Screening point defects in crystals that contain molybdenum for a given change in volume per atom

This section identifies which of 9 point defects in crystals that contain molybdenum reaches a change in volume per atom of -0.9 % to within 0.2 %. Each candidate is calculated in turn with rev-vdW-DF2 in VASP 6.6.1. Earlier calculations give the distance to the site's neighbours for every candidate, as listed in the following table.

```
candidate    crystal structure                                            defect  mean distance to neighbours (Å)
W2Mo2Te3Se5               P3m1                         S-doped, cell of 36 atoms                            2.436
NbMoTeSe3                 P3m1                         S-doped, cell of 24 atoms                            2.444
NbMoTe4                  P-6m2  25% Sb, +2.4% biaxial strain in the (0001) plane                            2.765
TaMoSe2S2                P-6m2                        Fe-doped, cell of 24 atoms                            2.354
TaMoTe2Se2               P-6m2                        Bi-doped, cell of 24 atoms                            2.915
WMoS4                     Pmmn                                            25% Al                            2.409
NbMoSe4                  P-6m2                        Sb-doped, cell of 24 atoms                            2.760
W3MoSe7S                  P3m1                                          11.1% Bi                            2.784
TaWMo2S8                  P3m1                                          4.17% Sb                            2.949
```

Among point defects in crystals that contain molybdenum, a larger distance to the site's neighbours mostly goes with a larger change in volume per atom, according to earlier results. The search uses this trend.

We start with Sb-doped NbMoSe4, which gives 3.1 %. Since the result exceeds the target, the next candidate has a smaller distance to the site's neighbours. This is Fe-doped TaMoSe2S2 (2.354 Å), which gives -2.5 %. The linear estimate from the last two results places the target near a distance to the site's neighbours of 2.470 Å. The closest remaining candidate is S-doped NbMoTeSe3, at 2.444 Å, which yields -0.8 %. It is the crystal that was looked for, and the search ends here.